We have 8 crystals with the half-Heusler structure. We want one with a minimum optical phonon frequency of 207.43 cm⁻¹, give or take 2.00 cm⁻¹. Each candidate is calculated in turn with WC in SIESTA.

Earlier calculations give the mean nearest-neighbour distance of each candidate. The table lists these values.

```
candidate  mean nearest-neighbour distance (Å)
NbFeSb                                   2.563
TiCoBi                                   2.585
ZrRuTe                                   2.725
HfCoBi                                   2.650
TaFeSb                                   2.560
VFeSb                                    2.492
HfRuTe                                   2.712
KNaO                                     2.603
```

The trend holds within crystals with the half-Heusler structure. Earlier results link a larger mean nearest-neighbour distance to a lower minimum optical phonon frequency in most cases. So the mean nearest-neighbour distance guides the choice.

The search begins with VFeSb, which gives 219.66 cm⁻¹. We are above the target. We pick a crystal with a larger mean nearest-neighbour distance. That is NbFeSb, with 2.563 Å, and it gives 210.79 cm⁻¹. Linear estimate from the last two results: mean nearest-neighbour distance about 2.590 Å. Closest remaining candidate TiCoBi (2.585 Å) gives 208.67 cm⁻¹. This crystal is the one sought. The search took three runs.